## Matching a target minimum direct gap among crystals of four elements

Candidates from a set of 12 crystals of four elements are calculated one at a time with r2SCAN in GPAW 26.7.0, until one shows a minimum direct gap of 1.932 eV within 0.060 eV. The calculations start from structures relaxed with rev-vdW-DF2.

For every candidate, the mean atomic mass is already known and appears in the following table.

```
candidate    structure  mean atomic mass (u)
WMoTe2S2          P3m1                 99.85
WSiBi2O8            Pm                 63.16
ScGe2SbSe5        P3m1                 78.54
WMo3Te5Se3        P3m1                112.22
GeBi2Sb2Te7      P-3m1                135.61
Ge5Sn3Se5S3         Pm                 75.64
Pb4Te2SeS           Pm                149.38
Ge2BiSbS5         P3m1                 70.70
Ga2B2PN3          Pmm2                 29.26
GaInTeSe          P3m1                 97.78
AlGe2SbS5         P3m1                 50.48
LaGe2SbTe5        P3m1                115.99
```

We rely on earlier results for crystals of four elements, in which a higher mean atomic mass mostly accompanies a smaller minimum direct gap, to select among the candidates.

The search begins with GeBi2Sb2Te7, which yields 0.365 eV. To bring the value up, we select Ga2B2PN3, whose mean atomic mass of 29.26 u is lower, and obtain 1.892 eV. This crystal meets the requirement, and no further candidates need checking.